At what strain along [0001] under uniaxial stress does AlGa2InO6 (R3) get a transverse strain of −0.28 %, within 0.06 %? Calculations with MACE-MPA-0 in MACE answer that. The available runs are at -3, -1.5, +1.5 and +3 %, and computing at any other setting was not possible.

First try: −1.5 %, which gives 0.33 %.

So far the result is too high, and a crystal that is stretched in one direction usually shrinks across it. That points to +3 %, and running it gave −0.60 %.

A straight line through the last two runs reaches the target at about +1.5 %. The nearest available setting is +1.5 %, which gives −0.31 %.

That is within tolerance of the target, so the search stops here.